We look for the pressure at which ZnSnO2 (P4mm) has a volume per atom of 16.08 Å³, within 0.06 Å³. The runs use PBE+D3(BJ) in VASP 6.6.1. The search is limited to 0, 0.5, 1, 1.5 and 2 GPa. Runs at other settings are not possible.

A first calculation at 0 GPa returns 16.77 Å³. Because pressure lowers the volume per atom, a result that is too high calls for a move toward 0.5 GPa. That run gives 16.40 Å³. A straight line through the last two points gives about 0.93 GPa. The nearest available setting is 1 GPa. It yields 16.09 Å³. That is close enough to 16.08 Å³. The search stops after three runs.